Our question concerns NiAs (NiAs type): for which biaxial strain in the (0001) plane is its in-plane stress equal to -3.93 GPa, within a tolerance of 0.60 GPa? We answer it by calculation, using GPAW 26.7.0 with LDA. In the present case, a calculation can be run at -2, -1, +1 and +2 % only.

Our starting point is +2 %, which gives 4.85 GPa. The current value is too high. From physics we expect the following: more stretching needs more tensile stress. Following this, we continue with -1 % and obtain -2.64 GPa.

The direction was correct, but the target has not yet been reached. Continuing to -2 %, we obtain -5.43 GPa. This search finds no suitable setting. The target of -3.93 GPa lies between the results of the neighbouring settings -2 % and -1 %, and both are outside the tolerance. The result of -1 %, -2.64 GPa, is the closer one. If we draw a straight line between the two results, it reaches the target at about -1.5 %.